Searching crystals that contain chlorine for a target formation energy

Which of 10 crystals that contain chlorine has a formation energy of -0.6773 eV/atom, within 0.0600 eV/atom? The formation energy is calculated with PBE in VASP for one candidate at a time.

The mean nearest-neighbour distance of every candidate is known from previous calculations and is collected in the following table.

<table>
<tr><th>candidate</th><th>structure</th><th>mean nearest-neighbour distance (Å)</th></tr>
<tr><td>Cs3KCl4</td><td>Pm-3m</td><td>3.474</td></tr>
<tr><td>Na2CuBr2Cl</td><td>P3m1</td><td>2.777</td></tr>
<tr><td>La2Te2BrCl</td><td>Pmc2_1</td><td>3.143</td></tr>
<tr><td>Rb2AgBiCl6</td><td>P4/mmm</td><td>2.843</td></tr>
<tr><td>ZnSiCl6</td><td>R-3</td><td>2.278</td></tr>
<tr><td>Cs4NbBiCl12</td><td>P-3m1</td><td>2.762</td></tr>
<tr><td>CdHg3Sb4S8Cl4</td><td>Pm</td><td>2.547</td></tr>
<tr><td>CsRbICl</td><td>R3m</td><td>3.546</td></tr>
<tr><td>Ag2ClF</td><td>R-3m</td><td>2.597</td></tr>
<tr><td>CuAg2Br2Cl</td><td>P3m1</td><td>2.766</td></tr>
</table>

Earlier results for crystals that contain chlorine show that those with a larger mean nearest-neighbour distance mostly have a lower formation energy. This relation guides the choice among the candidates.

1. First, CdHg3Sb4S8Cl4 is calculated. Its formation energy comes out as -0.3989 eV/atom.
2. Too high a result calls for a larger mean nearest-neighbour distance. The choice falls on Cs4NbBiCl12, whose mean nearest-neighbour distance is 2.762 Å, and it gives -1.6161 eV/atom.
3. A straight line through the last two results suggests a mean nearest-neighbour distance near 2.596 Å. Ag2ClF, at 2.597 Å, is the nearest remaining candidate and yields -0.6970 eV/atom.

The result agrees with -0.6773 eV/atom within the tolerance, which identifies this crystal as the one sought.